Among 10 crystals of three elements, the one with a band gap of 1.5 eV, within 0.2 eV, was sought by calculating one candidate after another with RPBE in SIESTA 5.4.2. The following table gathers the mean nearest-neighbour distance of the candidates, taken from earlier calculations.

| candidate | mean nearest-neighbour distance (Å) |
|---|---|
| AuBS2 (I-42d) | 2.125 |
| Al4CuPt (I422) | 2.608 |
| Al2NiRu (P4mm) | 2.557 |
| BaCo2As2 (I4/mmm) | 2.594 |
| Zr2GeO6 (C2) | 1.871 |
| Cd6HgTe7 (R3m) | 2.913 |
| LaAlO3 (cubic perovskite) | 2.077 |
| ZrSiO4 (P321) | 1.776 |
| Mg2HgS3 (P6_3mc) | 2.523 |
| Al2SbP (R-3m) | 2.654 |

The choice of candidates was guided by a trend seen earlier for crystals of three elements: where the mean nearest-neighbour distance is larger, the band gap is mostly smaller.

For Zr2GeO6, the first candidate, the calculated band gap is 4.4 eV. The value is too high, which points to a crystal with a larger mean nearest-neighbour distance, and Mg2HgS3, whose mean nearest-neighbour distance is 2.523 Å, yields 1.4 eV. The value is close enough to 1.5 eV to identify this crystal as the one sought, after two runs.